The task is to pick from 12 crystals of space group R3 the one whose formation energy comes within 0.070 eV/atom of -0.474 eV/atom. Calculations with PBE in VASP are run for one candidate at a time.

From earlier calculations we have the mean nearest-neighbour distance for each candidate. These values are shown below.

| candidate | mean nearest-neighbour distance (Å) |
|---|---|
| MgZnGe2O6 | 1.923 |
| Nb3AlPtMo3 | 2.597 |
| KLi2Ta2Nb2AgO12 | 1.988 |
| MnCdSn2O6 | 2.104 |
| Al4Co3Ni | 2.394 |
| Pd4Te5S3 | 2.571 |
| Co3MoSi3Ge | 2.343 |
| HfMn2SnO6 | 2.071 |
| CdCuGe2O6 | 1.955 |
| NbVAg2O6 | 1.928 |
| Ru4SiSn3 | 2.533 |
| Co3PtSi3Ge | 2.382 |

The search is guided by a trend seen in earlier results for crystals of space group R3. In these, the ones with a larger mean nearest-neighbour distance mostly have a higher formation energy as well. Beginning with Pd4Te5S3, we find -0.216 eV/atom. We are above the target and therefore move to a smaller mean nearest-neighbour distance. For Ru4SiSn3, at 2.533 Å, we find -0.105 eV/atom. This time the rule of thumb fails: Ru4SiSn3 lies further from the target than before, so the mean nearest-neighbour distance cannot be all that counts. The search continues. We are above the target and therefore move to a smaller mean nearest-neighbour distance. For Al4Co3Ni, at 2.394 Å, we find -0.479 eV/atom. The result meets the condition, so this is the crystal sought, found after three runs.